The aim here is to find the share of Ge replaced by C at which the mean nearest-neighbour distance of GeSn (zinc blende) reaches 2.3550 Å, to within 0.0200 Å. This was done with calculations using PET-OMAD-S in UPET. Because the available runs cover just 0, 25, 50, 75 and 100 %, the question can only be answered to the resolution of these settings.

At 75 %, the first calculation gives 2.2748 Å.

This is too low, and one run does not show which way to go, so a second run was made at 25 %. It gives 2.4038 Å.

A linear estimate from the last two runs puts the target at roughly 44 %, so the next run was at 50 %, the closest setting available. It gives 2.3445 Å.

This is close enough to 2.3550 Å to meet the tolerance, and so the search ended.